**Using the strain along [111] under uniaxial stress to bring the volume per atom of CeZrNi4 (F-43m) to a wanted value**

Using VASP 6.6.1 and LDA, we search for the strain along [111] under uniaxial stress at which CeZrNi4 (F-43m) reaches a volume per atom of 13.76 Å³ within 0.01 Å³. Calculations are available only at the following settings: 0, +1, +2 and +3 %.

The first run, at 0 %, gives 13.71 Å³.

Recall that stretching a crystal usually gives it more volume. The value so far being too low, the next run takes +1 %, and the result is 13.76 Å³.

Since this result is within the tolerance of the target, no further run is needed.